**Searching crystals of three elements for a given formation energy**

Using PBE+D3 in SIESTA, we calculate the formation energy of 9 crystals of three elements one after the other until one reaches -0.91 eV/atom within 0.05 eV/atom.

The following table gives, for every candidate, the volume per atom known from earlier calculations.

```
candidate  structure  volume per atom (Å³)
Na6CdI8        Fm-3m                 34.23
SnPbSb2          R3m                 41.60
Al3As2P         Imm2                 22.46
SbSeI           Pnma                 32.61
MgZn2O3           Cm                 12.16
Cd7Se2S5       I-4m2                 26.48
Na3AsS4      P-42_1c                 21.94
MgHgS2           R3m                 24.38
ZnHg2Te3        Imm2                 33.18
```

The choice of candidates draws on earlier results for crystals of three elements: within this group, a higher formation energy mostly accompanies a larger volume per atom. We take SnPbSb2 first and obtain a formation energy of 0.12 eV/atom. This result is too high, so we turn to a crystal with a smaller volume per atom: MgHgS2, whose volume per atom is 24.38 Å³. It gives -0.95 eV/atom. This is the crystal the search looks for, and the search ends after two runs.